# Identifying a crystal with a prescribed maximum zone-centre phonon frequency without LO shift among crystals of space group P4/mmm

The goal was to identify which of 12 crystals of space group P4/mmm has a maximum zone-centre phonon frequency without LO shift of 850.9 cm⁻¹ to within 20.0 cm⁻¹. For this purpose, the maximum zone-centre phonon frequency without LO shift was calculated with SevenNet-l3i5 in SevenNet, one candidate after another.

Values of the volume per atom for all candidates are available from earlier calculations and are listed below.

| candidate | volume per atom (Å³) |
|---|---|
| TaAlGe2O6 | 11.825 |
| Ba2ZrRuO6 | 14.373 |
| NaScTi2O6 | 11.376 |
| La2MgTiO6 | 12.233 |
| NbTeF2 | 23.342 |
| LiInO | 13.456 |
| La2AlBiO6 | 14.406 |
| NaLaSi2O6 | 9.824 |
| LiScCu2O4 | 10.387 |
| Fe3Pd2 | 13.491 |
| Nb2CuPt | 16.221 |
| LuAl2InO6 | 10.050 |

Earlier results for crystals of space group P4/mmm link a larger volume per atom to a lower maximum zone-centre phonon frequency without LO shift in most cases, and this tendency served as a guide in choosing among them.

The search started with Ba2ZrRuO6, whose maximum zone-centre phonon frequency without LO shift comes out as 677.9 cm⁻¹.

As the value lies below the target, the search continued with NaScTi2O6, which has a smaller volume per atom of 11.376 Å³ and gives 858.4 cm⁻¹.

Its value matches the target of 850.9 cm⁻¹ within the tolerance, so this is the crystal that was sought.